At which share of Pd replaced by Pt does the formation energy of PdSe2 (Pa-3) come to -0.2565 eV/atom, within 0.0030 eV/atom? This is determined from PBEsol calculations carried out in VASP 6.6.1. Runs can be performed at 0, 25, 50, 75 and 100 % and at no other settings.

A first calculation at 25 % gives -0.2863 eV/atom. The value falls short of the target. Since one run does not indicate the direction of change, a second calculation is made at 50 %. It gives -0.2723 eV/atom. From a linear estimate based on the last two runs, the target lies at about 78 %. The next run is therefore made at 75 %, the nearest available setting, and gives -0.2585 eV/atom. The target, -0.2565 eV/atom, is thus reached within the tolerance after three runs.